Which of the 12 crystals of four elements reaches a maximum zone-centre phonon frequency without LO shift of 689.07 cm⁻¹, within 20.00 cm⁻¹? To answer this, SevenNet-0 calculations in SevenNet are run for one candidate at a time.

Each candidate's mean atomic mass, known beforehand, appears in the table below.

<table>
<tr><th>candidate</th><th>structure</th><th>mean atomic mass (u)</th></tr>
<tr><td>SrCaNb2O6</td><td>I-42m</td><td>41.0</td></tr>
<tr><td>GaInCu2O4</td><td>Imm2</td><td>47.0</td></tr>
<tr><td>LaYTi2O6</td><td>P4/mmm</td><td>42.0</td></tr>
<tr><td>Li2TaBiO6</td><td>R3</td><td>50.0</td></tr>
<tr><td>Fe2Ni2PdPt3</td><td>Cmmm</td><td>115.1</td></tr>
<tr><td>K2NbVO6</td><td>P4/mmm</td><td>31.8</td></tr>
<tr><td>Na2YSe2F</td><td>Cmmm</td><td>52.0</td></tr>
<tr><td>ScAlIn2O4</td><td>P-3m1</td><td>45.7</td></tr>
<tr><td>SrCaNi4As4</td><td>C2/m</td><td>66.2</td></tr>
<tr><td>Cs4HBr2F</td><td>Cmmm</td><td>88.9</td></tr>
<tr><td>KLiNb2O6</td><td>R3</td><td>32.8</td></tr>
<tr><td>K2NbVO6</td><td>Fm-3m</td><td>31.8</td></tr>
</table>

For crystals of four elements, earlier results point to a link: a higher mean atomic mass usually comes with a lower maximum zone-centre phonon frequency without LO shift. The search uses this as a guide.

A first calculation, for SrCaNi4As4, yields a maximum zone-centre phonon frequency without LO shift of 225.83 cm⁻¹.

The value lies below the target, so the search turns to a lower mean atomic mass and takes K2NbVO6 (P4/mmm), at 31.8 u. This gives 789.18 cm⁻¹.

From a linear estimate through the last two results, the target lies near a mean atomic mass of 37.9 u. The closest remaining candidate is SrCaNb2O6, at 41.0 u, which gives 694.08 cm⁻¹.

This meets the target: SrCaNb2O6 gives 694.08 cm⁻¹, after three runs in all.